Search for the biaxial strain in the (0001) plane at which Mg2SiSnO6 (R3) reaches a target density

The density of Mg2SiSnO6 (R3) is to reach 4.595 g/cm³, within 0.020 g/cm³, by choice of the biaxial strain in the (0001) plane. Runs use PBE in the unnamed code. Runs are possible only at the following settings: -1.5, 0, +1.5 and +3 %.

At 0 % the result is 4.695 g/cm³. The current value is too high. It is known that stretching a crystal usually lowers its density. The next setting is therefore +1.5 %, giving 4.595 g/cm³. The result is within the tolerance, and the search stops.